Goal: find, among 13 films that contain vanadium, a crystal whose surface energy is 1.65 J/m² within 0.09 J/m². Calculations use PBEsol in VASP, one candidate at a time.

Mean nearest-neighbour distances for each candidate, from earlier calculations:

```
candidate      crystal structure    film  mean nearest-neighbour distance (Å)
VPtSi(110)          half-Heusler   8.1 Å                                 2.44
VZn3(111)             Cu3Au type   6.5 Å                                 2.62
VWCN(11-20)                  R3m   4.5 Å                                 1.99
VC(001)                rock salt  10.3 Å                                 2.00
VP(10-10)              NiAs type   5.4 Å                                 2.33
VW2(001)                    Fmmm  13.0 Å                                 2.59
V2Cd2O7(110)                C2/m  16.3 Å                                 1.80
VFe(110)               CsCl type  12.0 Å                                 2.40
Ta2VC3(110)               I4/mmm   6.5 Å                                 2.09
V2CdO6(010)                 C2/m   3.6 Å                                 1.74
HfVNiSi2(100)              I-4m2   5.6 Å                                 2.40
VN(11-20)               wurtzite   4.5 Å                                 1.84
NbVO4(100)                 I-4m2   7.7 Å                                 1.90
```

Within films that contain vanadium, earlier results mostly pair a larger mean nearest-neighbour distance with a higher surface energy. The selection follows this.

The search starts with NbVO4(100), whose surface energy comes out at 0.77 J/m². With the value too low, VP(10-10) comes next for its larger mean nearest-neighbour distance of 2.33 Å, and it gives 1.89 J/m². Too high. Next is Ta2VC3(110), which has a smaller mean nearest-neighbour distance (2.09 Å), giving 1.71 J/m². Close enough to 1.65 J/m². This crystal is the one, found after three runs.